The aim is to find which of 13 crystals of two elements has an effective hole mass of 1.432 mₑ, within 0.050 mₑ. The effective hole mass is calculated for one candidate at a time, with LAK in VASP 6.6.1. Structural relaxation preceded these calculations and was done with PBEsol. For each candidate, the band gap is available from earlier calculations. The table that follows gives these values.

| candidate | structure | band gap (eV) |
|---|---|---|
| Li2Se | antifluorite | 3.8 |
| WSe3 | P4/ncc | 0.7 |
| Si5Sn3 | P-43m | 1.0 |
| SiGe | R-3m | 1.0 |
| Li2O | antifluorite | 6.0 |
| Si7Ge | R3m | 1.1 |
| SiGe3 | P-4m2 | 0.9 |
| Si5Sn | I-4m2 | 0.8 |
| SiGe2 | P3m1 | 0.9 |
| TiO2 | Pbca | 2.9 |
| BaCl2 | P-62m | 5.2 |
| Si3Ge2 | C2/m | 1.0 |
| AlN | wurtzite | 5.3 |

For crystals of two elements, earlier results link band gap and effective hole mass. Those with a larger band gap mostly have a larger effective hole mass. This relation guides the choice. The first calculation is for SiGe2. It yields an effective hole mass of 0.141 mₑ. A result that is too low calls for a larger band gap. The candidate Li2O has 6.0 eV. It yields 1.447 mₑ. This crystal is therefore the one that was sought.